At which biaxial strain in the (001) plane does the density of Co3Ni2IrRu2 (Pmmm) come to 12.12 g/cm³? The answer is found by calculations with PBEsol in VASP. A deviation of up to 0.02 g/cm³ is accepted. Only the settings -1.5, -0.75, 0, +0.75 and +1.5 % are available for runs.

The starting setting is 0 %. The calculated value there is 12.30 g/cm³. The current value is too high. It is known that stretching a crystal usually lowers its density. The search therefore moves to +0.75 %, which gives 12.21 g/cm³. The linear estimate through the two latest points is +1.50 %. Rounded to an available setting, this is +1.5 %. The calculation there gives 12.12 g/cm³. The result matches the target of 12.12 g/cm³ within the tolerance. No further runs are needed.